At what strain along [001] under uniaxial stress does TiSi2 (Fddd) reach a volume per atom of 13.99 Å³, within 0.02 Å³? Calculations with PET-OMAD-S in UPET can answer that, as follows. Only the following settings can be run: 0, +1, +2 and +3 %.

A first run at 0 % comes out at 13.79 Å³.
The value so far is too low. Since stretching a crystal usually gives it more volume, the next setting to try is +2 %, which gives 13.96 Å³.
Still short of the target, though moving the right way, so I continued to +3 %, which gives 14.04 Å³.
The neighbouring settings +2 % and +3 % give results on either side of 13.99 Å³, but both miss the tolerance, and there is nothing in between to try. The better of the two is +2 %, with 13.96 Å³. Linear interpolation between them suggests the target would be reached at about +2.4 %.